The question was which of 12 crystals that contain germanium had a band gap of 2.577 eV, within 0.200 eV. It was answered by PBE0@PBE calculations in GPAW 26.7.0, one candidate after another. Relaxed structures were taken from prior PBEsol calculations. The following table lists the mean atomic mass of each candidate, which was known before any calculation.

| candidate | mean atomic mass (u) |
|---|---|
| Si5GeC6 (P31m) | 23.8 |
| Na2GeO3 (Cmc2_1) | 27.8 |
| Ga4GeO8 (C2/m) | 36.9 |
| La2MgGeO6 (P4/mmm) | 47.1 |
| GeSn5N8 (R-3m) | 55.6 |
| HfSi2GeO8 (P3m1) | 36.3 |
| KAgGeO3 (C2/c) | 44.6 |
| MgAg2GeS4 (Ama2) | 55.1 |
| Si10GeSn (Cm) | 39.3 |
| K2Ag2SiGeO6 (C2) | 40.9 |
| In2GeSnO6 (R3) | 51.7 |
| Al2SiGeO7 (Cm) | 24.2 |

For crystals that contain germanium, earlier results indicated that the band gap is mostly smaller where the mean atomic mass is higher. This was used to pick candidates.

The first calculation, for In2GeSnO6, gave a band gap of 2.938 eV. The result was above the target, and the next candidate was chosen with a higher mean atomic mass. This was MgAg2GeS4 (55.1 u), which gave 2.543 eV. This crystal satisfied the target within the tolerance, and no further candidates were checked.